Finding a target ionisation energy among films with (110) faces

The runs below search 14 films with (110) faces for one whose ionisation energy is 6.835 eV, allowing 0.100 eV either way. Each run covers one candidate and uses PBEsol in the unnamed code. Listed below is the band gap for each candidate, known from calculations carried out earlier.

```
candidate	crystal structure	film	band gap (eV)
Sr2ZnAsP(110)	Cmc2_1	4.1 Å	1.088
CdSiBi2(110)	I-42d	4.6 Å	0.411
SnPbO3(110)	Cmcm	9.3 Å	1.617
CuI(110)	zinc blende	10.6 Å	1.595
GaCuSe2(110)	I-42d	17.7 Å	0.685
AlWO4(110)	C2/m	14.5 Å	0.781
LiH(110)	rock salt	9.8 Å	2.697
AlAs(110)	–	14 Å, As at the surface	0.760
BaSrF4(110)	–	8 Å, Ba at the surface	5.523
Ba3ZnN2O(110)	P4/mmm	5.7 Å	0.698
LiF(110)	rock salt	4.3 Å	5.782
MgVO3(110)	Cmcm	14.0 Å	0.426
Ge3Sn(110)	C2/m	11.9 Å, H-capped	0.438
MgO(110)	rock salt	16.4 Å	2.191
```

Among films with (110) faces, earlier results suggest that a larger band gap mostly goes with a higher ionisation energy. The search uses this to choose the next candidate.

1. First, LiH(110) is calculated. Its ionisation energy is 4.144 eV.
2. The last result is too low, so a crystal with a larger band gap is next: LiF(110), whose band gap is 5.782 eV. It gives 6.853 eV.

This crystal meets the target of 6.835 eV, which ends the search.